**Finding a crystal with a chosen band gap among crystals that contain cadmium**

Among 10 crystals that contain cadmium, we look for a band gap of 0.74 eV. Anything within 0.05 eV will do. The band gap comes from PBE calculations in GPAW, done for one candidate after another. All structures had already been relaxed with PBEsol. The calculations here used those structures.

To guide the choice, we use the mean atomic mass. It is known for all candidates, as listed below.

```
candidate          mean atomic mass (u)
MgCd5O6 (P31m)                     56.9
Ga3InCd2O8 (R-3m)                  48.3
InCd2PO2 (I4/mmm)                  67.1
CdSnPbTe3 (I4mm)                  136.9
ZnCd2S3 (Imm2)                     64.4
Cd2HgSeS2 (Imm2)                   94.8
MgCd2SeS2 (P3m1)                   65.4
ZnCd3Se4 (Cm)                      89.8
ZnCd3HgSe5 (Cm)                    99.8
Cd6Te3SeS2 (P31m)                 100.0
```

We can use a trend seen in crystals that contain cadmium. Those with a higher mean atomic mass mostly have a smaller band gap.

Our first calculation is for Cd6Te3SeS2. It gives 0.16 eV.

To bring the value up, the next candidate has a lower mean atomic mass: MgCd2SeS2 (65.4 u). The result is 1.13 eV.

From a straight line through the last two results, we expect the target near a mean atomic mass of 79.3 u. Among those left, ZnCd3Se4 is nearest, with 89.8 u. There we get 0.73 eV.

This crystal is the one we were looking for.